# Selection among crystals that contain palladium by volume per atom

Here the aim was a volume per atom of 12.6 Å³, within 0.3 Å³, among 11 crystals that contain palladium. Each candidate was calculated in turn at the PW91 level in SIESTA 5.4.2. The mean atomic mass of each candidate is already known and listed below.

| candidate | mean atomic mass (u) |
|---|---|
| PdO2 (rutile) | 46.14 |
| ScZnAlPd (F-43m) | 60.93 |
| PdSe2 (Pa-3) | 88.12 |
| Cu3Pd (Cu3Au type) | 74.26 |
| HgPdP4 (Pc) | 71.82 |
| Ni4CuPdSn2 (R-3m) | 80.27 |
| MnCoNi5Pd (Pmm2) | 64.22 |
| LiPd2Ge (Heusler) | 73.10 |
| PdPtSiGe (P2_1) | 100.55 |
| YPd2B2C (I4/mmm) | 55.90 |
| Ni2PdPtSi4 (Pm) | 66.40 |

In earlier results for crystals that contain palladium, those with a higher mean atomic mass were mostly found to have a larger volume per atom, and the candidates were selected accordingly. For HgPdP4, the first candidate, the calculated volume per atom is 19.1 Å³. With the value above the target, we turned to PdO2, whose mean atomic mass is lower at 46.14 u, giving 11.1 Å³. From the last two results, a straight line meets the target at a mean atomic mass of roughly 50.95 u. Among those left, YPd2B2C is nearest with 55.90 u, and its result is 12.9 Å³. This crystal is therefore the one sought, and the search ended after three runs.